# Finding a crystal with a wanted ionisation energy among films that contain sulfur

This search goes through 11 films that contain sulfur looking for an ionisation energy of 4.3 eV within 0.1 eV. The ionisation energy of each candidate comes from a separate PBE calculation in VASP 6.6.1. For reference, the candidates and their mean nearest-neighbour distances from earlier calculations are:

```
candidate         crystal structure    film  mean nearest-neighbour distance (Å)
Pb6SeS5(010)                   C2/m  19.2 Å                               2.8734
Al2SeS(100)                  Pmn2_1   5.6 Å                               2.2752
K2S(111)               antifluorite   4.3 Å                               3.2311
Pb5Se2S3(100)                  Imm2   8.6 Å                               2.7844
MgS(001)                  rock salt   7.8 Å                               2.5609
NaBiS2(100)                    Fdd2  10.2 Å                               2.6862
CuAgAs2S2(100)               Pmn2_1   3.9 Å                               2.2722
SbAsTe2S(010)                  C2/m   6.1 Å                               2.5635
Cu3AuSO(11-20)                  R3m   6.6 Å                               2.0083
ZnAlInS4(11-20)                 R3m   9.9 Å                               2.3468
Ge4SnTe4S(11-20)                R3m   6.3 Å                               2.6537
```

For films that contain sulfur, earlier calculations suggest that as mean nearest-neighbour distance rises, ionisation energy tends to fall. The choice of the next candidate follows this trend.

1. The first candidate is NaBiS2(100), and its ionisation energy comes out at 4.9 eV.
2. Too high, so we pick a candidate with a larger mean nearest-neighbour distance. Pb6SeS5(010) has 2.8734 Å and gives 4.3 eV.

Since the value is within the tolerance, this is the crystal the search was meant to find.